Which of the crystals that contain gallium has the wanted volume per atom

Which of 11 crystals that contain gallium has a volume per atom of 25.82 Å³, within 0.50 Å³? The volume per atom is calculated for one candidate at a time, with PET-MAD-S 1.6 in UPET.

Each candidate's mean atomic mass is known in advance. It is given below.

| candidate | structure | mean atomic mass (u) |
|---|---|---|
| Al3Ga3Au2Ir2 | Pm | 107 |
| AlGa3As2N2 | Cm | 52 |
| Ga2TeS2 | I4_1md | 66 |
| AlGa2As2P | Pm | 58 |
| BaGaAg2 | R-3m | 106 |
| Al2GaBiAs2 | I-4m2 | 80 |
| GaIn2BiO6 | R3 | 60 |
| AlGaIn2P4 | I-4 | 56 |
| Al5Ga3As8 | P1 | 59 |
| ScAl2GaN4 | R3m | 28 |
| Ga2AsP | F-43m | 61 |

Earlier results for crystals that contain gallium help here. In these, the volume per atom is mostly larger when the mean atomic mass is higher.

BaGaAg2 is calculated first. Its volume per atom is 26.33 Å³. The result is above the target. We pick a crystal with a lower mean atomic mass. This is Al2GaBiAs2, at 80 u. It gives 25.75 Å³. The result meets 25.82 Å³. This is the crystal we sought, found after two runs.